Search among 9 crystals that contain sodium for a density of 3.843 g/cm³ (tolerance 0.100 g/cm³). Each candidate run separately, r2SCAN+D4 in VASP 6.6.1.

Table of candidates with mean atomic mass, known in advance:

```
candidate,mean atomic mass (u)
Na2S (antifluorite),26.0
NaHO (Pbcm),13.3
Na3TeF (Pm-3m),43.1
NaHF2 (R-3m),15.5
NaHO (P4/nmm),13.3
NaInSe2 (R-3m),73.9
NaInI4 (P3m1),107.6
NaI (P6_3/mmc),74.9
NaF (rock salt),21.0
```

Guide for the search: in earlier results for crystals that contain sodium, density mostly rises with mean atomic mass, a higher mean atomic mass going with a higher density.

NaHF2 first. Result 2.256 g/cm³. To bring the result up, NaInSe2 is calculated next, with a higher mean atomic mass of 73.9 u. It gives 5.180 g/cm³. Linear estimate: mean atomic mass about 47.2 u. Closest remaining candidate Na3TeF (43.1 u): 3.569 g/cm³. After three runs, the search ends here. Judging by the results to date and the rule used to choose candidates, the mean atomic mass of the wanted crystal should lie between 43.1 u and 73.9 u, but no remaining candidate has a mean atomic mass in that interval. The nearest was Na3TeF, with 3.569 g/cm³.